Exercise: choosing from crystals of three elements by heat capacity at 300 K

The exercise asked which of 14 crystals of three elements had a heat capacity at 300 K of 22.6 J/(K·mol of atoms), within 0.3 J/(K·mol of atoms). The heat capacity at 300 K was calculated with PET-OMAD-S in UPET 0.3.1, one candidate at a time. The mean atomic mass of each candidate was already known and was listed in the table below.

| candidate | structure | mean atomic mass (u) |
|---|---|---|
| ZnGeAs2 | I-42d | 71.96 |
| MgAgBi | half-Heusler | 113.72 |
| CdNi3C | Pm-3m | 60.10 |
| Cs2PtC2 | P-3m1 | 96.98 |
| LaOs2Si2 | I4/mmm | 115.11 |
| MgZnSe2 | R3m | 61.91 |
| AlBP2 | P-4m2 | 24.93 |
| Si3SnC4 | P-43m | 31.38 |
| GaInP2 | R3m | 61.62 |
| NaZnAs | P4/nmm | 54.43 |
| Sc3TiRu4 | Im-3m | 73.38 |
| SrCo2Si2 | I4/mmm | 52.33 |
| BaMoO4 | I4_1/a | 49.55 |
| Ti3RuOs2 | P-3m1 | 104.19 |

For crystals of three elements, earlier results indicated that a higher mean atomic mass mostly went with a higher heat capacity at 300 K. We used this to choose among the candidates. The first candidate was CdNi3C, whose heat capacity at 300 K came out as 21.8 J/(K·mol of atoms). Since the value was below the target, the search moved to a higher mean atomic mass with Sc3TiRu4, at 73.38 u, which gave 23.6 J/(K·mol of atoms). Treating the last two results as lying on a straight line suggested a mean atomic mass of about 66.00 u, so MgZnSe2, with 61.91 u, was calculated next, yielding 23.4 J/(K·mol of atoms). Since the last result was too high, a candidate with a lower mean atomic mass was taken. For GaInP2 (61.62 u), 22.4 J/(K·mol of atoms) was obtained. The search was finished after four runs: the value for GaInP2 came to 22.4 J/(K·mol of atoms).